A target energy above the bulk among sheets that contain lead

The search asks which of 9 sheets that contain lead has an energy above the bulk of 0.390 J/m², within 0.020 J/m². The energy above the bulk is calculated with r2SCAN+rVV10 in the unnamed plane-wave code, one candidate at a time.

Earlier calculations supply the layer spacing of the candidates, and the table below gathers these values.

| candidate | form | layer spacing (Å) |
|---|---|---|
| ZnPbO2 | 4 layers | 4.35 |
| PbBr2 | 3 layers | 6.28 |
| PbSnS2 | 3 layers | 5.85 |
| SnPbTeSe2 | 2 layers | 10.15 |
| SnPb3O4 | 2 layers | 5.07 |
| SiPbTeC | 2 layers | 8.44 |
| PbI2 | 3 layers | 7.05 |
| PbSeO3 | 2 layers | 4.22 |
| PbBi2Te4 | 2 layers | 14.29 |

For sheets that contain lead, earlier results show that the layer spacing and the energy above the bulk mostly move in opposite directions, with a larger layer spacing usually meaning a lower energy above the bulk. This pattern guided which candidates were tried.

The search starts with PbSeO3, whose energy above the bulk comes out at 0.902 J/m². The result is too high. A crystal with a larger layer spacing is chosen next, namely SnPbTeSe2, with 10.15 Å, and the calculation gives 0.388 J/m². At 0.388 J/m², the result for SnPbTeSe2 is close enough to 0.390 J/m², and the search stops after two runs.